Which of 12 crystals that contain aluminium has a minimum direct gap of 1.062 eV, within 0.100 eV? Candidates were calculated one at a time with LAK in VASP. The structures used here came from an earlier relaxation with PBE+D3(BJ). For all candidates the mean atomic mass was known in advance:

| candidate | structure | mean atomic mass (u) |
|---|---|---|
| AlB7As8 | Imm2 | 43.88 |
| AlBN2 | P-6m2 | 16.45 |
| Al4TeSeS2 | P3m1 | 47.33 |
| AlB7P4N4 | Pmm2 | 17.66 |
| AlB5N6 | R32 | 13.76 |
| AlB5N6 | P-6m2 | 13.76 |
| TaAlCl8 | P2 | 49.15 |
| AlB7N8 | Imm2 | 13.42 |
| Al2SiPbO6 | P-3m1 | 38.52 |
| Al2Se3 | P-3m1 | 58.18 |
| AlBiTeSe2 | R3m | 104.30 |
| AlB3N4 | Imm2 | 14.43 |

Among crystals that contain aluminium, earlier results had shown that the minimum direct gap was mostly smaller where the mean atomic mass was higher. The candidates were picked with this in mind.

AlB5N6 (P-6m2) came first and gave a minimum direct gap of 3.353 eV. Being too high, the result pointed to a higher mean atomic mass. Al2Se3 (58.18 u) was calculated next and gave 1.596 eV. The value was above the target. A higher mean atomic mass was needed, and AlBiTeSe2, at 104.30 u, gave 1.009 eV. The crystal sought had been found, after three runs.